The target is a Fermi velocity of 3.81 ×10⁵ m/s for InIr (CsCl type), within 0.03 ×10⁵ m/s. We calculate with PBE in SIESTA 5.4.2 to locate the biaxial strain in the (001) plane that gives it. Runs are available at 0, +1, +2 and +3 % and at no other setting.

The first run, at 0 %, gives 3.14 ×10⁵ m/s. With the first run at an end setting already too low, the search continues in the one direction left open. It tries +1 % and obtains 3.46 ×10⁵ m/s. The last two runs define a straight line that hits the target at about +2.1 %. We calculate at the nearest available setting, +2 %, which gives 3.60 ×10⁵ m/s. From the last two runs, a linear estimate puts the target at about +3.5 %. The run at +3 %, the nearest available setting, returns 3.79 ×10⁵ m/s. This meets the target: at +3 %, the value is 3.79 ×10⁵ m/s, after four runs in total.